# The Fermi velocity of crystals of space group P-6m2 that contain iridium compared with a target value

Among 8 crystals of space group P-6m2 that contain iridium, the question is which has a Fermi velocity of 5.1 ×10⁵ m/s, within 0.1 ×10⁵ m/s. To answer it, candidates are calculated in turn with r2SCAN in the unnamed plane-wave code. The mean atomic mass of each candidate is already known and is listed in the table below.

```
candidate  mean atomic mass (u)
Ir3Mo                    168.15
IrRu3                    123.86
PtIr3                    192.94
IrMo3                    120.02
Ag3Ir                    128.96
Au2PtIr                  195.31
CuIr3                    160.05
Pt3Ir                    194.37
```

Within crystals of space group P-6m2 that contain iridium, the Fermi velocity has mostly been lower where the mean atomic mass is higher, according to earlier results. This rule, limited to crystals of space group P-6m2 that contain iridium, steers the choice of candidates.

1. The first candidate is Pt3Ir, with a Fermi velocity of 3.2 ×10⁵ m/s.
2. Because this is too low, we try Ag3Ir, which has a lower mean atomic mass (128.96 u), and obtain 5.1 ×10⁵ m/s.

With this result the search is complete, and this is the crystal that was looked for.